At which biaxial strain in the (001) plane does the volume per atom of Pd2As (Cmc2_1) come to 15.427 Å³, within 0.020 Å³? The question was answered with PET-MAD-S 1.6 calculations carried out in UPET 0.3.1. Runs are available at -3.6, -2.4, -1.2 and 0 % and at no other settings, which means the setting in question can only be one of these.

The first run, at 0 %, gives 15.568 Å³.

It is known that stretching a crystal usually gives it more volume. With the current value too high, this pointed the search toward -1.2 %, and the run there gave 15.435 Å³. That is close enough to 15.427 Å³ to fall within the tolerance, and no further runs were needed.